Among 11 crystals that contain zirconium, we look for one with a mean nearest-neighbour distance of 2.1755 Å, to within 0.0200 Å. Candidates are calculated one after another with r2SCAN+rVV10 in the unnamed plane-wave code. For all candidates, the mean atomic mass is known in advance:

| candidate | structure | mean atomic mass (u) |
|---|---|---|
| Zr3TiNi4Ge4 | P-43m | 70.57 |
| ZrMo3N4 | P-3m1 | 54.39 |
| Mg2ZrTiO6 | I4/m | 28.37 |
| ZrHfGe2O8 | Pmmm | 45.25 |
| ZrHfSn2O8 | Pmmm | 52.93 |
| Ba4Zr5SnO15 | Cmmm | 54.57 |
| ZrHfPb2O6 | P4/mmm | 78.01 |
| Sr2ZrHfO6 | P4mm | 54.09 |
| ZrTiSn2O6 | R3m | 47.25 |
| ZrTiCo2Sb2 | P-4m2 | 83.41 |
| BaZrO3 | cubic perovskite | 55.31 |

Earlier results hold a useful trend for crystals that contain zirconium. Their mean nearest-neighbour distances mostly rise with their mean atomic masses, so a higher mean atomic mass points to a larger mean nearest-neighbour distance, and this guides the choice.

The calculation for ZrHfSn2O8, the first candidate, gives 2.0693 Å. The value falls short of the target. A crystal with a higher mean atomic mass is next, Ba4Zr5SnO15 with 54.57 u, and it gives 2.2594 Å. This is too high, so the next candidate has a lower mean atomic mass: Sr2ZrHfO6, at 54.09 u. It gives 2.1939 Å. This crystal is the one sought, and the search ends.